**Screening crystals that contain phosphorus for a given Young's modulus**

Which of 14 crystals that contain phosphorus has a Young's modulus of 104.4 GPa, within 7.0 GPa? We calculate the Young's modulus for one candidate at a time with PET-OMat-S in UPET. From earlier calculations, we have the following values of formation energy for the candidates.

| candidate | structure | formation energy (eV/atom) |
|---|---|---|
| Ta3Nb3As5P | Cm | -0.6477 |
| AlInB4P3N3 | Cm | -0.2296 |
| GaInP2 | P3m1 | -0.2887 |
| Al2AsP | P-4m2 | -0.5482 |
| In4SbAs2P | P-42m | -0.1783 |
| AlIn6Sb4P3 | R3m | -0.1208 |
| In3AsP2 | Imm2 | -0.2288 |
| Ti4P2IBr | P-6m2 | -0.7772 |
| MnRhB2P2 | Pm | -0.1288 |
| In4Sb2AsP | R3m | -0.1330 |
| Al3AsP2 | I-4m2 | -0.5737 |
| HgPSe2 | R-3m | 0.0780 |
| NbVP2 | Imm2 | -0.8673 |
| Al3In4As4P3 | R3m | -0.3403 |

For crystals that contain phosphorus, a higher formation energy has mostly gone along with a lower Young's modulus in earlier results. That trend guides which candidate to try.

The first candidate is In4SbAs2P, with a Young's modulus of 62.0 GPa. The value falls short, so we move to Al3In4As4P3, with a lower formation energy of -0.3403 eV/atom, and obtain 83.2 GPa. The last two results, joined by a straight line, suggest a formation energy of about -0.5023 eV/atom. The closest remaining match is Al2AsP, with -0.5482 eV/atom, giving 107.1 GPa. It therefore matches the target of 104.4 GPa, and the search is complete.